# Finding the biaxial strain in the (001) plane that gives Zn2SiGeN4 (P2_1) the density we want

Suppose we want the density of Zn2SiGeN4 (P2_1) to be 5.612 g/cm³, give or take 0.007 g/cm³. What biaxial strain in the (001) plane is needed? Calculations with LDA, using VASP, will tell us. Each calculation has to use one of the settings listed here: -0.5, 0, +0.5 and +1 %.

Starting at 0 %, we obtain 5.664 g/cm³.

At the moment the value is too high. It helps to recall that stretching a crystal usually lowers its density. Following this, we choose +0.5 %, and the result is 5.628 g/cm³.

That step was in the right direction but fell short, so we continue to +1 %, which gives 5.591 g/cm³.

No setting meets the tolerance. The target of 5.612 g/cm³ falls between the results for +0.5 % and +1 %, which are next to each other in the list of settings. Of these, +0.5 % comes closest, giving 5.628 g/cm³. Drawing a straight line between the two results suggests the target would be reached at roughly +0.72 %.